Finding a target band gap among crystals of space group I-4m2 that contain arsenic

Here we search 13 crystals of space group I-4m2 that contain arsenic for a band gap of 0.87 eV, allowing 0.05 eV. The calculations use LDA in CP2K and treat one candidate at a time.

Earlier calculations provide the formation energy of every candidate, which we collect here.

```
candidate  formation energy (eV/atom)
In3AsP2                        -0.211
Ga3Sb2As                       -0.183
Ga7SbAs6                       -0.288
B3SbAs2                         0.149
AlIn2As3                       -0.295
In7SbAs6                       -0.185
GaIn2As2P                      -0.240
Al5As2P3                       -0.575
AlGa2As3                       -0.385
Al7SbAs6                       -0.441
Ga3AsP2                        -0.386
Ga2InAs3                       -0.269
GaIn2AsP2                      -0.250
```

In earlier results for crystals of space group I-4m2 that contain arsenic, crystals whose formation energy is higher mostly have a band gap that is smaller. This gives us a reasonable order in which to try the candidates. For Ga3Sb2As, the first crystal we calculate, the band gap is 0.00 eV. We are below the target, and a crystal with a lower formation energy comes next: Al7SbAs6, at -0.441 eV/atom. Its result is 1.21 eV. A linear estimate gives a formation energy of about -0.369 eV/atom. Among the remaining candidates, AlGa2As3 comes closest at -0.385 eV/atom. It gives 0.87 eV. With this, the target of 0.87 eV is met, and the search among the crystals ends.